To find which of 9 crystals of space group C2 that contain oxygen has a maximum zone-centre phonon frequency without LO shift within 30.00 cm⁻¹ of 1030.01 cm⁻¹, I calculated the candidates in turn with PBE, using the unnamed plane-wave code. I already had the mean atomic mass for all of them:

```
candidate,mean atomic mass (u)
YTiTa2O8,52.22
ScAlSi2O7,21.83
Si2GeO6,24.98
LuYTa2O8,62.81
Ti2GeO6,29.37
Ta5O12,64.51
MgSi2SnO7,28.29
AuB3O6,32.54
InB3O6,24.32
```

From what we already know about crystals of space group C2 that contain oxygen, a lower maximum zone-centre phonon frequency without LO shift usually comes with a higher mean atomic mass. That guided the next pick.

For Ti2GeO6, my first calculation, I got 943.37 cm⁻¹.

That was too low. I tried InB3O6 next, with a mean atomic mass of 24.32 u, which is lower, and found 1483.20 cm⁻¹.

A linear estimate from the two latest results gives a mean atomic mass near 28.56 u. I picked MgSi2SnO7, whose mean atomic mass of 28.29 u is closest, and found 1109.32 cm⁻¹.

After three runs, I have to stop the search without a match. Going by the results so far and the rule I used to pick candidates, the crystal we want should have a mean atomic mass between 28.29 u and 29.37 u, but none of the candidates I haven't tried yet falls in that range. The closest I got was MgSi2SnO7's, at 1109.32 cm⁻¹.